The task: find the pressure at which Rb (bcc) has a lattice parameter a of 4.776 Å, within 0.050 Å. We use PBEsol in the unnamed code for each run. Keep the available settings in mind. They are 0, 1.5, 3, 4.5 and 6 GPa, and nothing in between.

We start at 4.5 GPa. The result is 4.616 Å. With the value too low, we look to what we know: pressure usually shortens the lattice parameters. This points to 1.5 GPa, which gives 5.044 Å.

Draw a straight line through the last two results. It hits the target near 3.4 GPa. We run at 3 GPa, the closest setting we have, and get 4.791 Å. Good, that is within the tolerance. No more runs are needed.